Using LDA in SIESTA, I looked for the share of Hf replaced by Zr at which the mean nearest-neighbour distance of Hf3Ti3Al2Ni (Amm2) equals 2.6333 Å to within 0.0007 Å. I could only run the calculations at 0, 33.3, 66.7 and 100 %, so the answer has to come from those settings.

At 0 %, the result is 2.6281 Å.
Because I had started at an extreme setting and fallen short, there was only one direction left to go. I moved to 33.3 % and obtained 2.6333 Å.
This falls within the tolerance, and I stopped there.